Here the biaxial strain in the (0001) plane serves as the setting to be tuned. The goal is a volume per atom of 14.98 Å³ for CoCuAgPd (P3m1), within 0.03 Å³, as calculated with PBEsol in VASP. The calculations are available only at the following settings: 0, +0.8, +1.6 and +2.4 %.

The search begins at 0 %, which gives 14.80 Å³. It is known that stretching a crystal usually gives it more volume. With the current value too low, this fixes the side on which the next setting lies. The run at +0.8 % gave 14.93 Å³. The last step went the right way but not far enough. The next run is at +2.4 %, further on. It gives 15.20 Å³. Since the results at +0.8 % and +2.4 % bracket the target, +1.6 % is chosen next. It yields 15.06 Å³. No available setting gives a result within the tolerance. The target of 14.98 Å³ is bracketed by the neighbouring settings +0.8 % and +1.6 %. Of these, +0.8 % comes closest, with 14.93 Å³. A straight line through the two results meets the target at roughly +1.11 %.

All runs are collected in the following table. They appear in the order in which they were carried out.

| strain (%) | volume per atom (Å³) |
|---|---|
| 0 | 14.80 |
| 0.8 | 14.93 |
| 2.4 | 15.20 |
| 1.6 | 15.06 |